Task: find the strain along [001] under uniaxial stress at which the density of CsSnI3 (cubic perovskite) reaches 4.247 g/cm³, within 0.005 g/cm³. Each trial is a SevenNet-l3i5 calculation in SevenNet. Keep in mind that calculations are possible at -2, -1, 0, +1 and +2 % only.

The first run, at 0 %, gives 4.222 g/cm³. So far the result is too low, and it is known that stretching a crystal usually lowers its density. The search therefore continues with −2 % and obtains 4.273 g/cm³.

A straight line through the last two runs reaches the target at about −1.0 %. The nearest available setting is −1 %, which gives 4.247 g/cm³. With this, the result is within the tolerance and we stop after three runs.